# Biaxial strain in the (001) plane needed for a given volume per atom in WMoN2 (Cc)

Which biaxial strain in the (001) plane gives WMoN2 (Cc) a volume per atom of 10.024 Å³, within 0.030 Å³? Runs with PBE in VASP 6.6.1 settle it. Runs are possible only at the following settings: -3, -2, -1 and 0 %.

First run: 0 %, result 10.217 Å³. So far the result is too high. Because stretching a crystal usually gives it more volume, the search moves to -1 %, which gives 10.076 Å³. The direction holds, so the next run continues to -3 %. It gives 9.789 Å³. The results at -3 % and -1 % bracket the target. At -2 %, between the two, the result is 9.931 Å³. The search ends without a match. The target of 10.024 Å³ falls between the results for -2 % and -1 %, which are adjacent settings, and both miss the tolerance. -1 % comes closest at 10.076 Å³. Linear interpolation puts the target near -1.4 %.